This page records a search for the biaxial strain in the (0001) plane that brings the volume per atom of Se (P3_221) to 25.3 Å³ (tolerance 0.1 Å³), using PBE+D3(BJ) as implemented in Quantum ESPRESSO. The setting may take the values 0, +0.8, +1.6 and +2.4 % and no others.

The first run, at 0 %, gives 24.4 Å³. So far the value is too low. It is known that stretching a crystal usually gives it more volume. The search therefore continues with +0.8 %, and the result is 24.7 Å³. A straight line through the last two runs reaches the target at about +2.40 %. The nearest available setting, +2.4 %, gives 25.3 Å³. The tolerance is satisfied with this run, which concludes the search after three runs.